We search for the pressure that brings the change in volume per atom of TaO2F (P4_2/mmc) to -0.72 % ± 0.10 %. All runs use PET-MAD-S 1.6 in UPET. Calculations can be done at 1.5, 3, 4.5 and 6 GPa only.

The search begins at 3 GPa, which gives -1.52 %. Too low. A second run at 1.5 GPa is needed to see the trend. It gives -0.78 %. This lies within the tolerance. The search stops here, after two runs.